**BaZrS3 (Pnma): setting minimum direct gap by biaxial strain in the (010) plane**

Goal: find the biaxial strain in the (010) plane at which the minimum direct gap of BaZrS3 (Pnma) reaches 0.56 eV, within 0.03 eV. Calculations with PBE in Quantum ESPRESSO 7.5. The available settings are -4.5, -3, -1.5 and 0 %, and no others can be run.

First run at 0 % gives 1.05 eV. Starting at an end of the range gave a value that was too high. That leaves settings on one side only. The next run uses −1.5 % and gives 0.97 eV. Still short of the target. Further on, at −3 %: 0.84 eV. The last step helped but fell short. Going on to −4.5 % gives 0.55 eV. That meets the target of 0.56 eV within tolerance. Search closed after four runs. An interpolation puts exactly 0.56 eV at roughly −4.45 %.